The aim was to identify, among 11 crystals that contain nitrogen, a crystal whose minimum direct gap is 1.927 eV to within 0.070 eV, with each candidate calculated in turn by MS2 in VASP. For each candidate, the table below gives the mean nearest-neighbour distance obtained in earlier calculations.

```
candidate   structure  mean nearest-neighbour distance (Å)
Sc3AlInN5         R3m                                 2.21
Li2ZrN2         P-3m1                                 2.11
Y2AlInN4        I-4m2                                 2.16
ScInN2         P4/mmm                                 2.29
Li2SnN2         P-3m1                                 2.09
CaMg2N2         P-3m1                                 2.21
CaCN2            R-3m                                 1.54
AlIn3N4            Pc                                 2.02
ScAl2Ga2N5        R3m                                 1.93
YScInN3          Imm2                                 2.30
GaN          wurtzite                                 1.94
```

Earlier results for crystals that contain nitrogen show that those with a larger mean nearest-neighbour distance mostly have a smaller minimum direct gap. This guides the choice among the candidates.

A first calculation for Li2ZrN2 gives 2.645 eV. With the result above the target, we turned to ScInN2, whose mean nearest-neighbour distance of 2.29 Å is larger, and found 1.030 eV. The value lies below the target, and the next candidate, Y2AlInN4, has a smaller mean nearest-neighbour distance of 2.16 Å. It yields 1.971 eV. Since this lies within the tolerance, this crystal is the one that was looked for, and three runs were needed in all.